Locating a crystal with a set minimum optical phonon frequency among crystals with the Heusler structure

Which of 13 crystals with the Heusler structure has a minimum optical phonon frequency of 187 cm⁻¹, within 3 cm⁻¹? The minimum optical phonon frequency is calculated with MACE-MPA-0 in MACE 0.3.16, one candidate at a time.

For each candidate, the mean nearest-neighbour distance from earlier calculations is:

| candidate | mean nearest-neighbour distance (Å) |
|---|---|
| CuAg2Sn | 2.86 |
| AlNi2W | 2.56 |
| LiCo2Ge | 2.44 |
| Co2NiGe | 2.45 |
| FeNi2Si | 2.46 |
| NbNiMo2 | 2.69 |
| TiTaRu2 | 2.70 |
| MnCd2Rh | 2.82 |
| ZnCo2As | 2.51 |
| MnAg2Sn | 2.90 |
| Li2MgPb | 2.97 |
| TiTaCu2 | 2.67 |
| AlCu2Au | 2.64 |

Earlier results for crystals with the Heusler structure show that a larger mean nearest-neighbour distance mostly goes with a lower minimum optical phonon frequency. This guides the choice of candidates.

1. The first candidate is Co2NiGe, with a minimum optical phonon frequency of 176 cm⁻¹.
2. The result lies below the target, so LiCo2Ge is tried next, as its mean nearest-neighbour distance is smaller (2.44 Å). It gives 188 cm⁻¹.

This is within the tolerance, and the search stops at this crystal after two runs.